**The strain along [0001] under uniaxial stress at which Li3N (P6/mmm) attains a given uniaxial stress**

The question is at which strain along [0001] under uniaxial stress the uniaxial stress of Li3N (P6/mmm) reaches 0.677 GPa, within 0.100 GPa. Calculations with PBEsol in VASP answer it. Runs could be performed at -1, -0.5, +0.5 and +1 % and at no other settings.

At -0.5 %, the first run yields -0.753 GPa. The result is too low, and because more stretching needs more tensile stress, the search moves to +1 %, where the value is 1.413 GPa. A straight line through the last two runs reaches the target at about +0.49 %. The nearest available setting, +0.5 %, gives 0.719 GPa. The result meets the target of 0.677 GPa within the tolerance, so the search stops here.